The task is to find which of 8 crystals of space group P6_3mc has an elastic constant C44 of 59.90 GPa, within 4.00 GPa. We calculate the elastic constant C44 for one candidate at a time with PET-OMat-S in UPET.

Here are the mean nearest-neighbour distances of the candidates, all from earlier calculations.

| candidate | mean nearest-neighbour distance (Å) |
|---|---|
| SiC | 1.89 |
| Zn2CdTe3 | 2.71 |
| Zn2CdS3 | 2.39 |
| Ga2InSb3 | 2.73 |
| ZrTaAlC | 2.39 |
| BaSrMg4 | 3.41 |
| Zn2CdSe3 | 2.52 |
| Zn2CdO3 | 2.03 |

For crystals of space group P6_3mc, earlier results suggest that the mean nearest-neighbour distance and the elastic constant C44 move in opposite directions: a larger mean nearest-neighbour distance mostly means a lower elastic constant C44. The choice of candidate follows this rule.

The search begins with Zn2CdS3. Its elastic constant C44 is 22.66 GPa. Since the result is too low, the next candidate should have a smaller mean nearest-neighbour distance. We take Zn2CdO3 (2.03 Å) and get 28.55 GPa. We are below the target. The next crystal, SiC, has a smaller mean nearest-neighbour distance (1.89 Å) and gives 159.03 GPa. After three runs, the search ends without a match. Going by the results so far and the rule we used to choose candidates, the crystal we want should have a mean nearest-neighbour distance between 1.89 Å and 2.03 Å, but none of the untried candidates falls in that range. The closest result was the one for Zn2CdO3, at 28.55 GPa.